Which of 15 crystals of space group C2/m that contain platinum has a Debye temperature of 286 K, within 5 K? To answer this, candidates are calculated one after another with EAM in LAMMPS 22 Jul 2025. Values of mean nearest-neighbour distance from earlier calculations are collected for all candidates in the following table.

| candidate | mean nearest-neighbour distance (Å) |
|---|---|
| Fe4NiPd2Pt | 2.595 |
| Ag2Pt3 | 2.734 |
| Ni2PdPt | 2.596 |
| Co2NiPt | 2.511 |
| Pd2Pt3 | 2.744 |
| Al2Cu2Pt | 2.631 |
| NiCu2Pt | 2.508 |
| Pd3Pt2 | 2.724 |
| Cu2AgPt | 2.636 |
| Co2PdPt | 2.614 |
| Co3Ni3Pt2 | 2.542 |
| Fe9CoPt2 | 2.446 |
| FeCo6Pt7 | 2.612 |
| Fe4Co2NiPt | 2.502 |
| Ni12Pd2Pt | 2.497 |

The next candidate was chosen using a trend from earlier results for crystals of space group C2/m that contain platinum: a larger mean nearest-neighbour distance mostly goes with a lower Debye temperature.

Starting with Ni2PdPt, the calculated Debye temperature is 294 K.

Because this is too high, we move to a larger mean nearest-neighbour distance and calculate Co2PdPt, whose mean nearest-neighbour distance is 2.614 Å. This gives 319 K.

Against the rule of thumb, Co2PdPt gives a result further from the target. The mean nearest-neighbour distance alone therefore does not decide the outcome, and the search goes on. Since the value is too high, the next candidate is Pd3Pt2, with a larger mean nearest-neighbour distance of 2.724 Å. Its result is 275 K.

The value lies below the target. The next candidate, Cu2AgPt, has a smaller mean nearest-neighbour distance of 2.636 Å and gives 250 K.

Contrary to the rule of thumb, the result for Cu2AgPt is further from the target. This means the mean nearest-neighbour distance is not all that counts, and another candidate is needed. Since the value is too low, the next candidate is Al2Cu2Pt, with a smaller mean nearest-neighbour distance of 2.631 Å. Its result is 288 K.

This crystal is therefore the one the search was looking for.